**Target lattice parameter c of FeSi2 (P4/mmm) and the share of Si replaced by Ge that yields it**

This section determines the share of Si replaced by Ge that gives FeSi2 (P4/mmm) a lattice parameter c of 5.14 Å, within 0.02 Å, from SevenNet-l3i5 calculations in SevenNet 0.13.0. The available settings are limited to 0, 25, 50, 75 and 100 %.

The search begins at 100 %, which gives 5.49 Å. The result at the extreme setting exceeds the target, which leaves settings on a single side. Of these, 75 % is the next to run, and it returns 5.42 Å. A further step in the same direction, to 50 %, gives 5.32 Å. The last two runs define a straight line that meets the target at about 5 %. We therefore calculate at 0 %, the nearest option, which gives 5.15 Å. This value is within the tolerance, which ends the search.